The task is to find the pressure at which Cd3BiAs2N (P-6m2) has a density of 7.05 g/cm³, to within 0.03 g/cm³. The answer is sought through LDA calculations in VASP. Calculations are available at the following settings only: 0, 1.5, 3, 4.5 and 6 GPa.

The initial run is made at 3 GPa and gives 6.96 g/cm³. It is known that pressure raises the density. With the current value too low, the appropriate next setting is therefore 6 GPa, giving 7.22 g/cm³. From the last two runs, a linear estimate puts the target at about 4.0 GPa. At 4.5 GPa, the nearest setting to this, the result is 7.10 g/cm³. The target of 7.05 g/cm³ lies between the results for 3 GPa and 4.5 GPa, which are neighbouring settings, but neither falls within the tolerance. The closer of the two is 4.5 GPa, at 7.10 g/cm³. A linear interpolation between them reaches the target at about 4.0 GPa.